### Selecting among crystals of space group Immm that contain nitrogen by density of states near the Fermi level

We seek, among 15 crystals of space group Immm that contain nitrogen, a crystal whose density of states near the Fermi level is 0.734 states/eV per atom, to within 0.020 states/eV per atom. Candidates are calculated one after another with PBEsol in SIESTA.

Previous calculations supply the mean nearest-neighbour distance for all candidates. They are listed below.

```
candidate   mean nearest-neighbour distance (Å)
ZrHf4N5                                    2.24
ZrV4N5                                     2.04
ZrTi4N5                                    2.11
Zr2NbCN2                                   2.25
HfTi2CN2                                   2.16
InBi2N3                                    2.40
Hf3CN2                                     2.26
Zr2HfCN2                                   2.27
TaNb2N3                                    2.17
Cr3CN2                                     2.00
Zr2VCN2                                    2.20
Zr2TiN3                                    2.20
Zr2HfN3                                    2.25
Zr2Ti2NbN5                                 2.17
Ti3CN2                                     2.12
```

Among crystals of space group Immm that contain nitrogen, a larger mean nearest-neighbour distance has in earlier results mostly gone together with a lower density of states near the Fermi level. The search draws on this tendency. A first calculation for Zr2VCN2 gives a density of states near the Fermi level of 0.480 states/eV per atom. Too low a result points to a crystal with a smaller mean nearest-neighbour distance. The choice is ZrV4N5, with 2.04 Å. It yields 0.725 states/eV per atom. With this result the target is met within the tolerance. This crystal is the answer, and the search took two runs.